Tuning the mean nearest-neighbour distance of Sc3Al2GaN6 (Cm) through the strain along [001] under uniaxial stress

For Sc3Al2GaN6 (Cm), where does the mean nearest-neighbour distance hit 1.961 Å, to within 0.001 Å, as we vary the strain along [001] under uniaxial stress? We find out with PET-MAD-S 1.6+D3(BJ) in UPET. Keep in mind, though, that runs are possible at -1.6, -0.8, 0, +0.8 and +1.6 % and nowhere in between.

We start at 0 %, which gives 1.956 Å. What we have so far is too low. Physics helps here: stretching a crystal usually moves its atoms apart. Following that, the next setting is +1.6 %, and it gives 1.961 Å. So we have hit the target of 1.961 Å within the tolerance, and it took two runs in total.